Calculations with HSE06, performed in the unnamed code, are used to determine the share of Ga replaced by Al at which the maximum zone-centre vibration frequency of GaCuS2 (R-3m) equals 437 cm⁻¹ to within 3 cm⁻¹. Calculations are available only at the following settings: 0, 33.3, 66.7 and 100 %.

The search begins at 0 %, where the result is 424 cm⁻¹.

The initial calculation was made at an extreme setting and produced a value below the target. This leaves only settings on one side, and the search proceeds to 33.3 %, for which the result is 436 cm⁻¹. With this result inside the tolerance, the search is complete after two runs.